Among 10 crystals of space group P2_1/m, we are looking for one whose band gap is 1.506 eV, to within 0.060 eV. Each candidate is calculated in turn with PBE in VASP 6.6.1.

The following table gives the known mean atomic mass for every candidate.

```
candidate   mean atomic mass (u)
Sn3Se2                       103
BeAlGaO4                      24
Ag2CO3                        46
Sn2PbTe2Se                   130
ScGaInN3                      45
NbV                           72
Sn3S2                         84
SiGeSnN4                      39
Sn3Te2                       122
NiPtSi2                       77
```

Earlier results show that, for crystals of space group P2_1/m, the band gap is mostly smaller where the mean atomic mass is higher. This is the rule we use to pick candidates. The first candidate is NiPtSi2, and its band gap comes out at 0.000 eV. The value lies below the target, so we turn to BeAlGaO4, whose mean atomic mass of 24 u is lower. It comes out at 3.351 eV. A linear estimate from the last two results suggests a mean atomic mass of roughly 53 u. Ag2CO3, with 46 u, is the nearest candidate left, and its result is 0.498 eV. A straight line through the last two results puts the target at a mean atomic mass of about 38 u. Of the candidates left, SiGeSnN4 comes nearest (39 u), and it gives 1.530 eV. So this crystal is the one we were searching for, and we can stop here.